The question is this. At which thickness of a hydrogen-capped film with (010) faces does the ionisation energy of Ge2SnC3 (Imm2) reach 4.42 eV, within 0.01 eV? Calculations with PBEsol in GPAW 26.7.0 will answer it. Only the settings 5, 10, 15 and 20 Å can be computed. Values between them are not available.

The first run, at 15 Å, gives 4.24 eV. So far the value is too low. To learn which way to go, we calculate at 5 Å as well. This gives 4.41 eV. This is within the tolerance. No further run is needed.